**Reaching a target volume per atom in ScB2 (P6/mmm) by adjusting the biaxial strain in the (10-10) plane**

We seek the biaxial strain in the (10-10) plane at which ScB2 (P6/mmm) has a volume per atom of 10.27 Å³, to within 0.03 Å³. The answer comes from PBE calculations run in Quantum ESPRESSO 7.5. Runs can be carried out at -1.6, -0.8, 0, +0.8 and +1.6 %, and at no other setting.

Starting at 0 %, the calculation returns 10.04 Å³. The value so far is too low. It is known that stretching a crystal usually gives it more volume. The next run therefore uses +1.6 %, which gives 10.32 Å³. One result at 0 % and one at +1.6 % lie on either side of the target. An intermediate run at +0.8 % gives 10.18 Å³. Between +0.8 % and +1.6 % there is no further setting to try. The target of 10.27 Å³ lies between their results, yet both miss the tolerance. The nearer result, 10.32 Å³, belongs to +1.6 %. A linear estimate puts the crossing at about +1.31 %.